Using VASP and r2SCAN, we sought the biaxial strain in the (001) plane at which the volume per atom of HfSi3Ge2N8 (C2) comes to 10.417 Å³, with a tolerance of 0.020 Å³. We can run at -3, -2, -1 and 0 % and at no other setting.

The first run, at 0 %, gives 10.898 Å³. With the value too high and given that stretching a crystal usually gives it more volume, the search continues at -1 %: 10.734 Å³. A linear estimate from the last two runs puts the target at about -2.9 %, so we run the closest setting, -3 %, and get 10.405 Å³. This lies close enough to the target of 10.417 Å³, and the search is complete after three runs.